Target: a density of 12.24 g/cm³ for Pd (fcc), within 0.03 g/cm³, set by share of Pd replaced by Rh. Runs use r2SCAN+rVV10 in VASP. Calculations are available only at 0, 25, 50, 75 and 100 %.

Starting at 25 % gives 12.08 g/cm³. Too low. One run gives no direction, so a second is made at 50 %: 12.22 g/cm³. The result is within the tolerance, so the search stops here, after two runs.